The question is simple: for which biaxial strain in the (010) plane does the density of ZrAl2PbO6 (Imm2) come to 7.276 g/cm³, within a margin of 0.010 g/cm³? Calculations with PBEsol in Quantum ESPRESSO 7.5 supply the answer. The calculations can only be run at a fixed set of settings, however: -4.5, -3, -1.5 and 0 %.

The first run, at -1.5 %, gives 7.184 g/cm³. Because stretching a crystal usually lowers its density, a value that is too low points towards -3 %. Running that setting yields 7.276 g/cm³. The result is within the tolerance, so the search finishes after two runs.